**Finding the strain along [100] under uniaxial stress that gives AgAu (P4/mmm) a chosen density**

At which strain along [100] under uniaxial stress does the density of AgAu (P4/mmm) reach 14.19 g/cm³, within 0.01 g/cm³? PET-OMat-S calculations in UPET answer this. Runs are possible at -1, 0, +1 and +2 %, and at no other setting.

A first run at +2 % returns 14.16 g/cm³. We know that stretching a crystal usually lowers its density. With the current value too low, this points to 0 %, which yields 14.22 g/cm³. Through the last two results, a straight line hits the target near +1.0 %. At +1 %, the nearest setting we can use, we get 14.19 g/cm³. That is close enough to the target 14.19 g/cm³, and the search ends. It takes three runs in total.

Here are all the runs from the steps above, listed in the order in which they run.

| strain (%) | density (g/cm³) |
|---|---|
| 2 | 14.16 |
| 0 | 14.22 |
| 1 | 14.19 |